**A target electronic permittivity among crystals that contain chlorine**

We look for a crystal among 10 crystals that contain chlorine whose electronic permittivity is 3.55, to within 0.05. Each candidate is calculated in turn, using PBE in Quantum ESPRESSO.

The band gap of each candidate is known from earlier calculations. The values are listed below.

\begin{tabular}{lrr}
\hline
candidate & structure & band gap (eV) \\
\hline
RbMgCl3 & P6\_3/mmc & 4.905 \\
K3BrCl2 & Immm & 4.624 \\
PbClF & P6\_3/mmc & 3.533 \\
NaLiCl2 & P4/mmm & 5.403 \\
KClO3 & R3m & 5.189 \\
CaClF & P4/nmm & 5.663 \\
NaAgCl2 & R-3m & 2.481 \\
AlCl3 & ReO3 type & 0.541 \\
BaHCl & P4/nmm & 3.485 \\
Cs3BrCl2 & Immm & 4.464 \\
\hline
\end{tabular}

The choice of candidates follows a trend seen in earlier results for crystals that contain chlorine. In these, a larger band gap usually comes with a lower electronic permittivity. First, RbMgCl3 is calculated. The result is 2.57. The value is below the target. The next candidate needs a smaller band gap. NaAgCl2 has 2.481 eV and gives 3.36. The target is higher than this result. A candidate with a smaller band gap is therefore chosen. AlCl3, at 0.541 eV, gives 3.53. This crystal fulfils the target of 3.55. The search is complete.